Which share of Sb replaced by Sn gives RuSb2 (Pnnm) a lattice parameter b of 6.6800 Å, within 0.0010 Å? We find out by calculation with MACE-MPA-0 in MACE. Runs are available only at 0, 6.25, 12.5 and 25 %.

First run: at 25 %, the result is 6.6676 Å.

The first run used an extreme setting. Its value is too low. Only settings on one side remain. The next run uses 12.5 %. It gives 6.6798 Å.

This falls within the tolerance. No further runs are needed.